The study seeks the thickness of a film with (100) faces at which YCoIrSi2 (I-4m2) has a density of states near the Fermi level of 0.72 states/eV per atom, within 0.01 states/eV per atom. We run PBE in CP2K 2026.2 to find it. Runs are available at 4, 6, 7.9 and 9.9 Å and at no other setting.

At 9.9 Å, the first calculation yields 0.66 states/eV per atom.

With the first run at an end setting already too low, the search continues in the one direction left open. It tries 6 Å and obtains 0.72 states/eV per atom. That meets the target of 0.72 states/eV per atom: 6 Å gives 0.72 states/eV per atom, and the search ends after two runs.